# Searching sheets that contain boron for a chosen ionisation energy

In this example we search among 11 sheets that contain boron. The goal is an ionisation energy of 5.0 eV, within 0.1 eV. We run r2SCAN calculations in VASP, one candidate after another.

For each candidate, the mean nearest-neighbour distance has been calculated before. These values are collected below.

```
candidate	mean nearest-neighbour distance (Å)
AlB2N3	1.5145
AlBP2	1.9632
AlBN2	1.5321
B3P2N	1.5922
BP	1.8478
B2AsN	1.5940
Al3BN4	1.6165
BAs	1.9450
AlBAs2	2.0540
AlB3N4	1.4944
AlBSb2	2.2621
```

Here is a useful pattern from earlier results. Among sheets that contain boron, the ionisation energy is mostly lower when the mean nearest-neighbour distance is larger. This guides the search. The search starts at AlBP2. There the ionisation energy is 5.4 eV. The value lies above the target. The next candidate should have a larger mean nearest-neighbour distance. AlBSb2 has 2.2621 Å, and it gives 5.0 eV. This crystal is the one we wanted. The search ends after two runs.